Candidates among crystals with the fluorite structure for a set electron–phonon coupling constant

r2SCAN calculations in the unnamed plane-wave code are run on 10 crystals with the fluorite structure, one at a time, until one shows an electron–phonon coupling constant of 0.339 within 0.010.

Known Drude plasma energies from earlier calculations, one per candidate:

| candidate | Drude plasma energy (eV) |
|---|---|
| NbH2 | 6.1 |
| ScH2 | 4.8 |
| LaH2 | 4.0 |
| VH2 | 5.1 |
| CoSi2 | 6.5 |
| MoH2 | 7.3 |
| PtSn2 | 5.9 |
| IrSn2 | 6.0 |
| NiSi2 | 5.4 |
| ZnIn2 | 8.6 |

Earlier calculations on crystals with the fluorite structure show Drude plasma energies and electron–phonon coupling constants rising mostly together: a higher Drude plasma energy tends to come with a larger electron–phonon coupling constant. The search relies on this.

CoSi2 is calculated first and gives 0.386.

The value is too high. Moving to a lower Drude plasma energy, we take NbH2, whose Drude plasma energy is 6.1 eV, and obtain 0.454.

Contrary to what its Drude plasma energy suggests, the value for NbH2 moved away from the target. Factors other than the Drude plasma energy matter, and the search goes on. Since the value exceeds the target, we pick NiSi2, with a lower Drude plasma energy of 5.4 eV. Its result is 0.269.

Drawing a straight line through the last two points gives a Drude plasma energy of about 5.7 eV for the target. PtSn2, with 5.9 eV, is the nearest remaining candidate and gives 0.338.

With this result, the crystal fits the target of 0.339, and no further candidates are needed. The search took four runs.